Determination of the biaxial strain in the (001) plane at which Mg3Zn2CdO6 (Cm) attains a prescribed in-plane stress

The biaxial strain in the (001) plane at which the in-plane stress of Mg3Zn2CdO6 (Cm) attains -2.964 GPa, to within 0.300 GPa, is to be determined. For this purpose, calculations are carried out with PBE using VASP 6.6.1. The settings open to calculation are restricted to -2, -1, +1 and +2 %.

At +2 %, the first run yields 2.891 GPa. The value obtained so far is too high. Since more stretching needs more tensile stress, the next run is made at +1 %, which gives 1.476 GPa. A straight line through the last two runs reaches the target at about -2.1 %. The nearest available setting is -2 %, which gives -3.172 GPa. This is within the tolerance, and the search ends.

A summary of every run described so far is provided below, with the runs listed in the order in which they were made.

| strain (%) | in-plane stress (GPa) |
|---|---|
| 2 | 2.891 |
| 1 | 1.476 |
| -2 | -3.172 |